For Ge (diamond), we seek the share of Ge replaced by Sn giving a Young's modulus of 56 GPa, with a tolerance of 1 GPa, from PBEsol calculations carried out in VASP. Calculations are available only at 0, 37.5, 50, 87.5 and 100 %.

A first run at 37.5 % returns 84 GPa. This is above the target, and a single run does not show which way to move, so a second run is made at 0 %. It gives 117 GPa.

The linear estimate from the last two runs places the target near 69 %. We run at 87.5 %, the closest available setting, and obtain 59 GPa. Since the last step approached the target without reaching it, we go further, to 100 %, and obtain 56 GPa. This value falls within the tolerance, and no further runs are needed.